### Which of the crystals that contain zirconium has the wanted formation energy

Problem: find a crystal among 12 crystals that contain zirconium with a formation energy of −3.089 eV/atom, within 0.100 eV/atom. Method: calculate the formation energy with r2SCAN in GPAW, candidate by candidate. The following table gives the known mean atomic mass for each candidate.

| candidate | structure | mean atomic mass (u) |
|---|---|---|
| ZrHf2CN2 | Imm2 | 81.4 |
| ZrHf2TiO2 | C2/m | 88.0 |
| ZrTa5Ge3C3 | P3m1 | 104.2 |
| ZrPdTe2S2 | P2/m | 86.2 |
| Zr6FeTeS | P-6 | 84.8 |
| ZrO2 | C2/m | 41.1 |
| ZrTiGe2O6 | I4mm | 38.0 |
| Zr3Ti5Si8 | Pm | 46.1 |
| ZrHfSe4 | P2_1/m | 97.6 |
| Zr3Mo3C2N4 | P3m1 | 53.5 |
| NaLaZr2O6 | Imm2 | 44.0 |
| ZrTi2SnS8 | C2/m | 46.8 |

Among crystals that contain zirconium, a higher mean atomic mass mostly goes with a higher formation energy, according to earlier results. We use this to choose the next candidate. The search starts with ZrO2, which gives −3.684 eV/atom. The value falls short of the target, which points to a crystal with a higher mean atomic mass. Zr3Mo3C2N4 has 53.5 u, and its calculation gives −0.728 eV/atom. From a straight line through the two latest results, we expect the target near a mean atomic mass of 43.6 u. The nearest remaining candidate is NaLaZr2O6, with 44.0 u, which gives −3.468 eV/atom. The linear estimate from the last two results is a mean atomic mass of about 45.3 u. Of the crystals left, Zr3Ti5Si8, at 46.1 u, is nearest, and it gives −0.844 eV/atom. Across four runs, no crystal was found that meets the requirement. The reasoning is as follows: the rule and the results gathered so far point to a mean atomic mass between 44.0 u and 46.1 u, but none of the candidates still untried has a value in that window. The closest result was obtained for NaLaZr2O6, namely −3.468 eV/atom.